**Going through crystals that contain hafnium to match a minimum direct gap**

Which of 9 crystals that contain hafnium has a minimum direct gap of 3.3 eV, within 0.1 eV? To find out, we run r2SCAN calculations in VASP, one candidate per run. From earlier calculations we already know the formation energy of each candidate:

```
candidate  structure  formation energy (eV/atom)
Zr4HfO10        R-3m                     −3.7671
Ba2HfGeO6     P4/mmm                     −3.0637
Hf5SiN8        F-43m                     −1.7375
HfGe3O8        P-42m                     −2.1668
SrHfFe2O6         R3                     −2.6373
ZrHfO4      I4_1/amd                     −3.7955
HfCdO3           R-3                     −2.8397
ZrHfGe2O6       Pmm2                     −2.4775
HfO2        fluorite                     −3.8481
```

Earlier results for crystals that contain hafnium show that those with a higher formation energy mostly have a smaller minimum direct gap, so we use that to choose.

1. The search opens with Hf5SiN8, with a minimum direct gap of 1.6 eV.
2. Below the target. Next is HfCdO3, whose formation energy is lower at −2.8397 eV/atom, giving 3.7 eV.
3. A straight line through the last two results puts the target at a formation energy of about −2.6298 eV/atom. Of the candidates left, SrHfFe2O6 is nearest, at −2.6373 eV/atom, and gives 1.8 eV.

So this is where the search ends up after three runs. From the results so far and the rule we used to steer it, the crystal we want should have a formation energy between −2.8397 eV/atom and −2.6373 eV/atom, with 3.3 eV as the goal. None of the candidates we haven't tried yet falls inside that range. The closest result was for HfCdO3, at 3.7 eV.